The question here is at which biaxial strain in the (001) plane the volume per atom of V2Cd2O7 (C2/m) reaches 13.91 Å³, within 0.03 Å³. I answered it with PBEsol calculations in VASP. Only a fixed set of settings could be run, namely -3.6, -2.4, -1.2 and 0 %.

A first run at -2.4 % resulted in 13.83 Å³. The last result was too low, and because stretching a crystal usually gives it more volume, the following run used 0 %. It returned 14.09 Å³. The last two runs, joined by a straight line, point to about -1.7 %. I therefore calculated at -1.2 % and obtained 13.96 Å³. The search ended without a match. The target of 13.91 Å³ falls between the results for the neighbouring settings -2.4 % and -1.2 %, but both lie outside the tolerance. I report -1.2 % as the closest, at 13.96 Å³, and linear interpolation places the target near -1.7 %.